In this exercise, we look for the share of B replaced by F at which ThCr2B6 (Immm) has a lattice parameter c of 8.4922 Å, to within 0.0200 Å. The calculations use r2SCAN+rVV10 in the unnamed plane-wave code. The settings you can choose from are 0, 5.56, 8.33 and 16.67 %, and nothing in between can be run.

The calculation at 0 % comes out at 8.3320 Å. With 5.56 %, the next run gives 8.4297 Å. This is the only direction left, because the first run used the last setting at one end of the range and its value was too low. From a straight line through the last two points, the target should lie near 9.1 %. The closest setting we can use is 8.33 %, and there the result is 8.4876 Å. This lies within the tolerance of the target, so no further runs are needed.